The question for this entry: at which thickness of a film with (001) faces does the work function of AlPt (P2_13) reach 4.792 eV, within 0.010 eV? We answer it with PBEsol calculations in Quantum ESPRESSO. Only 4.9, 7.3, 9.7 and 12.2 Å are available as settings for a run.

At 9.7 Å the result is 4.601 eV.

We are below the target and do not yet know which way to move. So the next run is at 12.2 Å, which gives 4.552 eV.

The value moved away from the target, so we switch sides and run at 4.9 Å. The result is 4.792 eV.

That is within the tolerance, so the search ends here.